### On the band gap of crystals of four elements and the choice of a crystal with a set value

To find which of 14 crystals of four elements reaches a band gap of 2.15 eV to within 0.09 eV, candidates were calculated in turn using PBEsol as implemented in CP2K 2026.2.

Earlier calculations give the formation energy for each candidate, as shown below.

| candidate | formation energy (eV/atom) |
|---|---|
| Ba2CaMoO6 (Fm-3m) | -2.79 |
| CsRbTl2Cl6 (F-43m) | -1.33 |
| Cr2InCuSe6 (R3) | -0.36 |
| KSbSO2 (P4mm) | -0.97 |
| ScGa2InO6 (P-3m1) | -2.27 |
| ZrNi2PtSi4 (Pm) | -0.57 |
| NaLiTa2O6 (Cmmm) | -2.79 |
| RbLaSn2O6 (P4/mmm) | -2.00 |
| BaNbAl2O6 (R32) | -2.57 |
| ZnGa2GeN4 (I-42m) | -0.46 |
| CaYGaO4 (I4mm) | -2.80 |
| K3TaNb2O9 (Cm) | -2.67 |
| Pt2Ir2SiGe3 (Pm) | -0.48 |
| Ti3Pt3SiGe2 (C222) | -0.93 |

Among crystals of four elements, a higher formation energy has in earlier results mostly gone with a smaller band gap, which served as a guide in choosing the next candidate. Starting with CsRbTl2Cl6, the calculation gives a band gap of 0.58 eV. The result lies below the target, and the search moves to a lower formation energy. For Ba2CaMoO6 (-2.79 eV/atom) the calculation yields 2.10 eV. Its result meets the target of 2.15 eV within the tolerance, which identifies it as the crystal sought.